# Search over thickness of a film with (010) faces for a target minimum direct gap of ZnGaAgSe3 (Cm)

The aim is a minimum direct gap of 2.85 eV for ZnGaAgSe3 (Cm), within 0.03 eV, and the thickness of a film with (010) faces needed for it is determined by calculation (N12-SX, VASP). The structures used here had been relaxed beforehand with HSE06. Runs are possible at 4, 6, 8 and 10 Å and at no other settings.

A first run was made at 10 Å, giving 2.31 eV. As the value from the first run, made at the edge of the available settings, was too low, only settings on one side are left to be considered. The run with 6 Å gives 2.51 eV.

The direction of the last step was correct, but it did not go far enough. At 4 Å, further on, 2.85 eV was obtained. The tolerance is met, so the search is ended here.